This search concerns AlIn4SbP4 (I-4). We want the share of P replaced by As at which its lattice parameter c is 6.0374 Å, within 0.0090 Å. All runs use PBEsol in Quantum ESPRESSO 7.5. The available settings are 0, 25, 50, 75 and 100 %. No other values can be used.

We start at 100 %. The result is 6.0855 Å. The first setting was at the edge of the range. Its result is too high. The remaining settings all lie on one side of it. Next comes 75 %, which gives 6.0388 Å. This is close enough to 6.0374 Å. We stop after two runs.